Screening crystals that contain indium for a target maximum zone-centre phonon frequency without LO shift

This search covers 11 crystals that contain indium and targets a maximum zone-centre phonon frequency without LO shift of 289.45 cm⁻¹ within 20.00 cm⁻¹. The maximum zone-centre phonon frequency without LO shift is calculated for each candidate in turn, with MACE-MPA-0 in MACE.

For each candidate, the mean nearest-neighbour distance is already known from earlier calculations:

| candidate | mean nearest-neighbour distance (Å) |
|---|---|
| GaIn3Cu4O8 (P-3m1) | 1.94 |
| GaInS3 (R-3) | 2.46 |
| AlGaIn4N6 (Cm) | 2.02 |
| Ga4InN5 (R-3m) | 2.16 |
| In3Ni2Ag (Cmmm) | 2.69 |
| Ca2TaInO6 (I4/m) | 2.11 |
| In2Ru (Fddd) | 2.84 |
| In5As4P (Cm) | 2.64 |
| AlGa4InSb6 (P3m1) | 2.70 |
| Ga3InCd2O8 (R-3m) | 2.07 |
| AlIn4As3P2 (R3m) | 2.56 |

Earlier results for crystals that contain indium show that those with a larger mean nearest-neighbour distance mostly have a lower maximum zone-centre phonon frequency without LO shift, which guides our choice among them.

Our first calculation, for In2Ru, yields 175.95 cm⁻¹. The value is too low, and In3Ni2Ag, having a smaller mean nearest-neighbour distance of 2.69 Å, is therefore examined. It gives 197.08 cm⁻¹. Fitting a straight line to the last two results gives a mean nearest-neighbour distance near 2.03 Å. Running AlGaIn4N6, at 2.02 Å, yields 631.43 cm⁻¹. Drawing a straight line through the latest two results gives a mean nearest-neighbour distance of about 2.55 Å. We calculate AlIn4As3P2 (2.56 Å) and obtain 398.35 cm⁻¹. The value is above the target. The next candidate should have a larger mean nearest-neighbour distance. In5As4P has 2.64 Å, and it gives 298.03 cm⁻¹. This crystal fits the search, and no further candidates need to be checked.